### Finding the pressure at which Ta2O5 (Cmmm) reaches a set maximum zone-centre phonon frequency without LO shift

I want the pressure at which Ta2O5 (Cmmm) has a maximum zone-centre phonon frequency without LO shift of 859.85 cm⁻¹, to within 3.00 cm⁻¹. The runs are PET-MAD-S 1.6 calculations in UPET 0.3.1. The settings available to me are 0, 2.5, 5 and 7.5 GPa, and no others.

I start at 0 GPa, which gives 820.62 cm⁻¹. The first run already sat at an end of the available settings and gave a value that is too low. Only one direction is left to try. I took 2.5 GPa, which gives 839.80 cm⁻¹. The linear estimate from the last two runs is about 5.1 GPa. Nearest setting available: 5 GPa. Result: 858.93 cm⁻¹. Close enough to 859.85 cm⁻¹. I stop the search after three runs.